# Selection among crystals that contain boron by volume per atom

This section searches 14 crystals that contain boron for a volume per atom of 15.9 Å³ within 0.6 Å³, calculating one candidate after another with PET-OMat-S in UPET 0.3.1.

Values of mean atomic mass, already known for all candidates, are as follows.

```
candidate	structure	mean atomic mass (u)
CrMoB4	P-6m2	32
Re3B	Cmcm	142
GaB3P4	Amm2	28
MgZrB2O6	R-3	23
Al2B3Sb5	R3m	70
B3BiSbAs	P3m1	73
GaIn2BN4	P3m1	46
Co4BC	I422	43
LaAu2B2	I4/mmm	111
Sc4InBP6	P3m1	41
Ta6Si2B	P-62m	128
MgBC	P-6m2	16
LaCeB8C4	I4/mmm	30
In3B2As5	R3m	74
```

Among crystals that contain boron, a higher mean atomic mass has in earlier results mostly gone with a larger volume per atom. The choice of candidates follows this rule.

Starting with Co4BC, the calculated volume per atom is 8.5 Å³. The value is below the target, which calls for a higher mean atomic mass. LaAu2B2, at 111 u, gives 16.1 Å³. This is the crystal sought. The search is complete after two runs.